The question is at which pressure the lattice parameter a of SiC (P6_3mc) reaches 3.0704 Å, to within 0.0020 Å. Calculations with LAMMPS 22 Jul 2025 at the Tersoff level are used to answer it. Calculations are, however, available only at 0, 2.5, 5, 7.5 and 10 GPa, so the answer must be drawn from these settings alone.

The first run, at 0 GPa, gives 3.0825 Å. 5 GPa is the setting taken next. The reasoning is straightforward: the value is at present too high, and pressure usually shortens the lattice parameters. At 5 GPa the calculation gives 3.0606 Å. A linear estimate from the last two points places the target near 2.8 GPa, so the next run is at 2.5 GPa, the closest setting available. It gives 3.0713 Å. This falls within the tolerance, and the search concludes after three runs.